Here 11 crystals of space group I4/mmm are screened for a shear modulus of 31 GPa, with a tolerance of 3 GPa, by calculating one candidate after the other with MACE-MPA-0 in MACE. Here are the values of volume per atom for the candidates, all from earlier calculations:

\begin{tabular}{lr}
\hline
candidate & volume per atom (Å³) \\
\hline
MnCo5Pd2 & 12.5 \\
ZrTiNb2O8 & 10.6 \\
Al2CoNi2 & 11.6 \\
Hf3C2N & 12.2 \\
V7Ni & 13.0 \\
Sr2WO4 & 14.8 \\
Fe3Ni4Pt & 12.0 \\
Ti3Ru2 & 14.9 \\
Na5Au3O4 & 16.6 \\
Co3Ni & 11.0 \\
Y2PdO4 & 13.4 \\
\hline
\end{tabular}

In earlier results for crystals of space group I4/mmm, those with a larger volume per atom have mostly had a lower shear modulus, and this guides the choice here.

1. Starting with ZrTiNb2O8, the calculation gives 69 GPa.
2. As the result lies above the target, the search continues with Fe3Ni4Pt, where the volume per atom is larger at 12.0 Å³, and obtains 96 GPa.
3. The result for Fe3Ni4Pt moved away from the target, against the rule of thumb, so the volume per atom is evidently not all that matters. The search continues regardless. Being too high, this calls for a candidate with a volume per atom that is larger. Sr2WO4, at 14.8 Å³, gives 53 GPa.
4. From a straight line through the last two points, the target should lie at a volume per atom of around 16.2 Å³. Na5Au3O4, at 16.6 Å³, is the closest of those left and gives 31 GPa.

This is the crystal we were looking for, so the search stops here.